We look for a crystal with a density of 8.919 g/cm³, give or take 0.200 g/cm³, among 11 crystals that contain manganese. The calculations use PET-MAD-S 1.6 in UPET and are done for one candidate at a time. We already know the mean atomic mass of all candidates:

| candidate | structure | mean atomic mass (u) |
|---|---|---|
| MnP | Pnma | 42.96 |
| NbMn | R-3m | 73.92 |
| Mn5Si3 | P6_3/mcm | 44.87 |
| Mn2WSn | Heusler | 103.11 |
| LuMn4Al8 | I4/mmm | 46.97 |
| MnRuP2 | P2_1/m | 54.49 |
| MnCo | WC type | 56.94 |
| MnCu | R-3m | 59.24 |
| MnBiO4 | Cmcm | 54.65 |
| HfMn2 | P6_3/mmc | 96.12 |
| VMn | CsCl type | 52.94 |

Among crystals that contain manganese, a higher mean atomic mass mostly goes with a higher density, according to earlier results. This helps us choose the next candidate.

For the first candidate, MnBiO4, we obtain a density of 7.940 g/cm³.

The value falls short, which points to a crystal with a higher mean atomic mass. For MnCu (mean atomic mass 59.24 u) the calculation yields 8.882 g/cm³.

This is the crystal we were looking for, so the search ends after two runs.